The question here is at which strain along [0001] under uniaxial stress the volume per atom of Hg3Te2S (P3m1) reaches 32.260 Å³, within 0.010 Å³. We answer it with PBE+D3 calculations in CP2K. For this question the available settings are -0.75, 0, +0.75 and +1.5 %. Intermediate values cannot be run.

At 0 %, the first calculation gives 32.343 Å³. The result so far is too high, and stretching a crystal usually gives it more volume. On that basis the search continues with -0.75 %, which returns 32.254 Å³. Since this is within the tolerance, we stop here. Interpolation between the runs puts exactly 32.260 Å³ at roughly -0.699 %.